Search for the share of Si replaced by C at which Si (diamond) reaches a set mean nearest-neighbour distance

I want to find the share of Si replaced by C at which Si (diamond) has a mean nearest-neighbour distance of 1.90 Å, within 0.04 Å. For this, I run MACE-MPA-0 calculations in MACE. I can run the calculations only at the following settings: 0, 12.5, 50, 75 and 100 %.

Run 1 is at 12.5 %. It gives 2.12 Å. The result exceeds the target. To see which way to move, I make a second run at 75 %, which gives 1.69 Å.

Drawing a straight line through the last two runs puts the target at roughly 44 %. I take 50 %, the nearest available, and get 1.90 Å. That meets the target of 1.90 Å within the tolerance, and the search ends after three runs.